I went looking among 13 films that contain germanium for one with an ionisation energy of 3.1 eV (tolerance 0.2 eV), running GPAW with PBE on one candidate after another. For each candidate, the mean nearest-neighbour distance is known from calculations done before:

| candidate | crystal structure | film | mean nearest-neighbour distance (Å) |
|---|---|---|---|
| GeTe(100) | Pnma | 18.0 Å | 2.7887 |
| CdGeAs2(110) | I-42d | 6.4 Å | 2.4886 |
| NaGeN(11-20) | P6_3mc | 7.8 Å | 2.0855 |
| GeO2(0001) | P3_121 | 7.7 Å | 1.7839 |
| ZnGeN2(11-20) | R3m | 9.7 Å | 1.8741 |
| Ge5Te4S(010) | Cm | 8.3 Å | 2.6869 |
| GeSe2(110) | I-42d | 12.9 Å | 2.3462 |
| Sc2GeTe3Se(010) | Imm2 | 5.9 Å | 2.7166 |
| BaGeF6(11-20) | R-3m | 3.7 Å | 1.9481 |
| Si3GeC4(010) | Cm | 7.1 Å | 1.7429 |
| PdRuGe2(100) | P2_1 | 4.9 Å | 2.5000 |
| SiGeN2O(100) | P2_1 | 14.5 Å | 1.7053 |
| In2Ge2O7(110) | C2/m | 16.0 Å | 1.8517 |

From what we already know about films that contain germanium, a lower ionisation energy usually comes with a larger mean nearest-neighbour distance. That guided the next pick.

1. For Si3GeC4(010), my first calculation, I got 5.0 eV.
2. That was too high. I tried NaGeN(11-20) next, with a mean nearest-neighbour distance of 2.0855 Å, which is larger, and found 3.0 eV.

So this one fits, and I did not need to look further.